The question is at which biaxial strain in the (001) plane the mean nearest-neighbour distance of Ni4B3 (Pnma) reaches 1.9802 Å, within 0.0008 Å. This can be answered with calculations using PET-MAD-S 1.6 in UPET 0.3.1. Only the following settings can be run: -3, -2, -1 and 0 %.

I started at 0 %, which gives 1.9858 Å.

So far the result is too high, and because stretching a crystal usually moves its atoms apart, the search moves to -2 %. That run gives 1.9748 Å.

Fitting a straight line to the last two runs gives roughly -1.0 %. Taking the nearest available setting, -1 %, the result is 1.9805 Å.

This is within tolerance. The answer is -1 %, with 1.9805 Å against the target of 1.9802 Å, found in three runs.